A search was made for the pressure at which the minimum direct gap of Si7Ge (Cmm2) equals 0.39 eV to within 0.01 eV, using PBE as implemented in GPAW. Calculations are available only at 0, 1.5, 3 and 4.5 GPa, so the search is confined to these settings.

At 0 GPa, the initial run yields 0.41 eV. With the first run placed at one end of the range of settings and its result too high, the remaining candidates all lay on one side, and the following run, at 1.5 GPa, gave 0.36 eV. The search ended without a suitable setting. The target of 0.39 eV lies between the results for the neighbouring settings 0 GPa and 1.5 GPa, but neither comes within the tolerance. The closer of the two is 0 GPa, with 0.41 eV, and a straight line between the two results reaches the target at about 0.6 GPa.